The aim is to identify which of 10 films that contain aluminium has an ionisation energy of 4.83 eV, within 0.05 eV. The ionisation energy is calculated for one candidate at a time, using PW91 in SIESTA. The geometries were taken from an earlier relaxation carried out with PBE. The following table gives the band gap of each candidate, taken from previous calculations.

```
candidate             crystal structure                     film  band gap (eV)
Al2PN(11-20)                       P3m1                    8.7 Å          1.119
Al2BAs3(11-20)                     P3m1                    5.8 Å          0.206
AlInCdO4(11-20)                     R3m                    5.0 Å          0.858
AlGa2As3(010)                      Imm2                   12.2 Å          1.042
ScAlN2(11-20)                         –   9 Å, Al at the surface          0.952
AlInSbAs(11-20)                     R3m                    8.7 Å          0.977
Al5Ga5In5Sb6As9(010)                  –  10 Å, Sb at the surface          0.350
LiAlO2(001)                    P4_12_12                    6.3 Å          3.839
Al3Ga2Sb3As2(010)                    Cm                    8.5 Å          0.961
AlGaAsN(11-20)                     P3m1                    3.6 Å          2.320
```

In earlier results for films that contain aluminium, those with a larger band gap have mostly shown a higher ionisation energy. The search makes use of this relation when selecting candidates.

LiAlO2(001) is taken as the first candidate. The calculated ionisation energy is 6.42 eV. This is too high, so a crystal with a smaller band gap is chosen next: Al2PN(11-20), with a band gap of 1.119 eV. It gives 4.94 eV. On a linear estimate from the last two results, the target corresponds to a band gap of about 0.917 eV. The candidate nearest to this is ScAlN2(11-20), at 0.952 eV, and the calculation gives 3.67 eV. This is too low, so a crystal with a larger band gap is chosen next: AlGa2As3(010), with a band gap of 1.042 eV. It gives 5.03 eV. The target has been exceeded, which calls for a smaller band gap. The next candidate is Al3Ga2Sb3As2(010), with 0.961 eV, and the result is 4.81 eV. The value agrees with the target of 4.83 eV within the tolerance, so this crystal is the one being looked for.